Our target is a change in volume per atom of −14.343 % for Al (fcc), within 0.500 %. We vary the pressure and calculate each setting with MACE-MPA-0 in MACE. The answer has to come from a fixed set of settings, because runs are possible only at 5, 10, 15 and 20 GPa.

The first run, at 10 GPa, gives −9.178 %. The result is above the target. To find the direction, we run at 5 GPa as well, and obtain −5.323 %. A straight line through the last two runs reaches the target at about 16.7 GPa. The nearest available setting is 15 GPa, which gives −12.113 %. The last two runs, joined by a straight line, put the target at about 18.3 GPa. We take 20 GPa as the nearest setting and find −14.572 %. That value lies close enough to the target, −14.343 %, and we stop after four runs.